The search covers 10 crystals of three elements and looks for an elastic constant C33 of 424.0 GPa ± 10.0 GPa. Each candidate gets its own PET-OMat-S calculation in UPET. From earlier calculations, the candidates have the following volumes per atom:

| candidate | structure | volume per atom (Å³) |
|---|---|---|
| Ta2NbCo9 | P-3m1 | 12.0 |
| Ni2SeS | R3m | 14.9 |
| Ta2MoN3 | P-6 | 11.3 |
| Ca2ZnP2 | I4/mmm | 26.1 |
| TiAlCu | P3m1 | 14.9 |
| SrCa2As2 | P-3m1 | 31.1 |
| Hf4Sb4C | I4/mmm | 30.7 |
| TiAlRh2 | P4/mmm | 14.4 |
| NbMoGe4 | P4/mmm | 16.0 |
| MnGa2Ir | P4/mmm | 14.1 |

Among crystals of three elements, earlier results show that a larger volume per atom mostly goes with a lower elastic constant C33. This guides the choice.

The search begins with Hf4Sb4C, whose elastic constant C33 is 114.8 GPa.

The result falls short of the target. We move to a smaller volume per atom and pick NbMoGe4 (16.0 Å³), which gives 288.7 GPa.

The result stays under the target. The next candidate, Ta2MoN3, has a smaller volume per atom (11.3 Å³) and gives 590.8 GPa.

By a straight line through the last two results, the target lies near a volume per atom of 13.9 Å³. Closest among those left is MnGa2Ir with 14.1 Å³, and it gives 138.8 GPa.

The last two results, joined by a straight line, call for a volume per atom near 12.3 Å³. Among the candidates left, Ta2NbCo9 at 12.0 Å³ comes nearest and gives 427.4 GPa.

This is the crystal sought. The search takes five runs in all.